For SnO (single layer), the biaxial strain in its plane that gives a film height of 2.24 Å within 0.01 Å is determined with PET-OMAD-S, using UPET. Runs are possible only at the following settings: 0, +1, +2 and +4 %.

A value of 2.32 Å results from the initial run at +1 %.
This is too high, and one run does not show which way to go, so a second run is made at 0 %. It gives 2.35 Å.
The last two runs, joined by a straight line, point to about +3.7 %. The nearest setting that can be used is +4 %, where 2.24 Å is found.
With this, 2.24 Å is reached within the tolerance, and no further setting is tried.

All runs described above are listed below in the order in which they were made.

| strain (%) | height (Å) |
|---|---|
| 1 | 2.32 |
| 0 | 2.35 |
| 4 | 2.24 |